Search over 10 films with (11-20) faces for a surface energy of 1.0 J/m², to within 0.1 J/m². Calculations: r2SCAN in VASP 6.6.1, one crystal at a time.

Mean nearest-neighbour distance for each candidate, from earlier calculations:

```
candidate          crystal structure    film  mean nearest-neighbour distance (Å)
HfSiC2(11-20)                    R3m   6.6 Å                               1.9132
AlInAs2(11-20)                  P3m1  16.6 Å                               2.4924
Al2InAs3(11-20)                 P3m1   6.2 Å                               2.4675
Ag2O(11-20)                CdI2 type   6.2 Å                               2.2337
SrAgAs(11-20)               P6_3/mmc   6.7 Å                               2.7525
AlSb(11-20)                 wurtzite   8.7 Å                               2.6465
Ga2InSbAs2(11-20)               P3m1   6.4 Å                               2.5277
MgZnSeS(11-20)                  P3m1  10.0 Å                               2.3781
CdTe(11-20)                 wurtzite  11.5 Å                               2.7983
HgSe(11-20)                 wurtzite   8.9 Å                               2.5844
```

Within films with (11-20) faces, earlier results suggest that a larger mean nearest-neighbour distance mostly means a lower surface energy. Candidates picked with that in mind. Run 1: HfSiC2(11-20), with a surface energy of 1.7 J/m². The value is too high, so the next pick has a larger mean nearest-neighbour distance. MgZnSeS(11-20), with 2.3781 Å, gives 0.5 J/m². Linear estimate from the last two results: target near a mean nearest-neighbour distance of 2.1844 Å. Closest remaining candidate is Ag2O(11-20) (2.2337 Å). Result: 1.0 J/m². Match found: this is the crystal that was looked for. Search closed.